# Finding the strain along [1-100] under uniaxial stress at which AlP (wurtzite) reaches a given volume per atom

Consider AlP (wurtzite). Calculations with PET-OMAD-S in UPET are used to find the strain along [1-100] under uniaxial stress at which its volume per atom equals 20.65 Å³, to within 0.02 Å³. We are restricted to the settings -2, -1, 0, +1 and +2 %, and no other runs can be performed.

Our first run is made at −1 %, and it gives 20.38 Å³. At this stage the value is too low. It is known that stretching a crystal usually gives it more volume, and so the setting 0 % should bring the value closer to the target. The run gives 20.47 Å³. A linear estimate from the last two points puts the target at roughly +2.0 %, so the next run is at +2 %, the nearest setting we can use. It yields 20.66 Å³. This is within the tolerance of the target, so the search ends here.

The table below lists all the runs described above, in the order in which they were made.

```
strain (%),volume per atom (Å³)
-1,20.38
0,20.47
2,20.66
```